The question is which biaxial strain in the (100) plane gives HfTaMoSi6 (P2) a mean nearest-neighbour distance of 2.55 Å, within a tolerance of 0.01 Å. Each step is a calculation with PBEsol, carried out in VASP. Runs are available at 0, +1.2, +2.4 and +3.6 % and at no other settings.

To begin with, a run at +3.6 % gives 2.63 Å. It is known that stretching a crystal usually moves its atoms apart. Since the value found so far is too high, the search shifts accordingly to +2.4 %, where the result is 2.60 Å. Fitting a straight line to the last two points puts the target near +0.4 %. At 0 %, the nearest setting available, the result is 2.55 Å. That is within the tolerance, so the search ends there, after three runs.